The aim is to find, among 14 films that contain niobium, one with a surface energy of 0.86 J/m² ± 0.08 J/m². Candidates are calculated one by one with SevenNet-l3i5 in SevenNet 0.13.0. Earlier calculations give the mean nearest-neighbour distance for each candidate. These values are listed below.

\begin{tabular}{lrrr}
\hline
candidate & crystal structure & film & mean nearest-neighbour distance (Å) \\
\hline
TaNbO5(010) & P2\_1/m & 5.7 Å & 1.88 \\
Nb2Cr2CN(110) & P4mm & 4.3 Å & 2.02 \\
TaNb3O8(010) & Cmmm & 10.5 Å & 1.97 \\
Nb3VN4(11-20) & P-6m2 & 5.8 Å & 2.05 \\
NbWMo(11-20) & P3m1 & 9.0 Å & 2.70 \\
TaNbN2(10-10) & P-3m1 & 10.1 Å & 2.10 \\
TiNbO4(010) & Cmmm & 10.2 Å & 1.95 \\
Sr2TiNbO6(100) & I4/m & 8.5 Å & 2.05 \\
Nb3CN2(11-20) & P-6m2 & 9.0 Å & 2.16 \\
Li2NbBiO6(11-20) & R-3 & 5.3 Å & 1.97 \\
Ta2NbRu3(110) & P4/mmm & 6.5 Å & 2.63 \\
NbPt8(001) & I4/mmm & 7.8 Å & 2.72 \\
LuNbO4(001) & P2/c & 10.5 Å & 1.96 \\
TaNbB2(010) & Amm2 & 6.5 Å & 2.13 \\
\hline
\end{tabular}

Earlier results for films that contain niobium show that those with a larger mean nearest-neighbour distance mostly have a higher surface energy. This guides the choice.

The search begins with NbWMo(11-20). The calculated surface energy is 2.54 J/m².

To bring the value down, a crystal with a smaller mean nearest-neighbour distance is chosen. This is TaNbB2(010) (2.13 Å), which gives 3.57 J/m².

The result for TaNbB2(010) moved away from the target, against the rule of thumb. The mean nearest-neighbour distance is not all that counts. The search continues. To bring the value down, a crystal with a smaller mean nearest-neighbour distance is chosen. This is TaNbO5(010) (1.88 Å), which gives 0.65 J/m².

A linear estimate from the last two results gives a mean nearest-neighbour distance of about 1.90 Å. The closest remaining candidate is TiNbO4(010) (1.95 Å), which gives 0.57 J/m².

This goes against the rule of thumb: TiNbO4(010) moved the value away from the target. So the mean nearest-neighbour distance alone does not decide it. We continue. To bring the value up, a crystal with a larger mean nearest-neighbour distance is chosen. This is Nb3VN4(11-20) (2.05 Å), which gives 1.65 J/m².

The value is above the target, so we pick a smaller mean nearest-neighbour distance. TaNb3O8(010) has 1.97 Å and gives 0.91 J/m².

This meets the target of 0.86 J/m². The search ends here.